Finding the pressure that gives GaB5P2N4 (Amm2) the wanted band gap

To find the pressure for which the band gap of GaB5P2N4 (Amm2) equals 0.742 eV within 0.020 eV, we run a series of LDA calculations in GPAW. We used crystal structures relaxed earlier with PBE+D3(BJ). The choice is restricted to the settings 0, 1.5, 3 and 4.5 GPa, since runs are possible at these values only.

A first calculation at 0 GPa yields 0.886 eV. With the first run already at an end of the range and its value too high, there was just one direction left to go. Moving that way to 1.5 GPa gave 0.729 eV. Since this lies within the tolerance, no further runs are needed. Between the runs, an interpolation suggests that 0.742 eV is reached exactly at about 1.38 GPa.